Tuning the in-plane stress of Hf6CoBi2 (P-62m) through the biaxial strain in the (0001) plane

To find the biaxial strain in the (0001) plane that gives Hf6CoBi2 (P-62m) an in-plane stress of 4.59 GPa (within 0.60 GPa), I ran GPAW with PBE at several settings. We can only run it at -3, -1.5, +1.5 and +3 %.

I began with a run at +1.5 %. It came out at 3.03 GPa. So far the value is too low. Since more stretching needs more tensile stress, the next setting should be +3 %. It gives 4.44 GPa. This lies within the tolerance of the target. The search took two runs.